We are looking for a crystal with a formation energy of −0.4848 eV/atom, within 0.0400 eV/atom, among 12 crystals of space group R-3 that contain sulfur. The formation energy of each candidate is calculated with PET-OMat-S in UPET, one by one.

The table below collects the mean nearest-neighbour distance of each candidate, taken from earlier calculations.

| candidate | mean nearest-neighbour distance (Å) |
|---|---|
| ZnCdC2S6 | 1.899 |
| Li6InAuS4 | 2.404 |
| LiMo6S8 | 2.425 |
| MgCo4S6 | 2.288 |
| CdCoC2S6 | 1.876 |
| FeCo3S8 | 2.203 |
| CdHgC2S6 | 1.923 |
| NdMo6S8 | 2.444 |
| CaMo6S8 | 2.440 |
| Mn3RuS8 | 2.265 |
| Li2NbBiS6 | 2.474 |
| FeNi3S8 | 2.185 |

The choice is guided by a pattern seen earlier in crystals of space group R-3 that contain sulfur. Those whose mean nearest-neighbour distance is larger mostly have a lower formation energy.

1. Our first calculation, for NdMo6S8, gives −0.9357 eV/atom.
2. That falls short of the target, which points to a smaller mean nearest-neighbour distance. The choice is FeNi3S8, with a mean nearest-neighbour distance of 2.185 Å, and it comes out at −0.3137 eV/atom.
3. Drawing a straight line through the last two points suggests a mean nearest-neighbour distance of roughly 2.256 Å. The nearest remaining candidate is Mn3RuS8 (2.265 Å), which gives −0.5188 eV/atom.

With this result, the search is over: this is the crystal we wanted, found after three runs.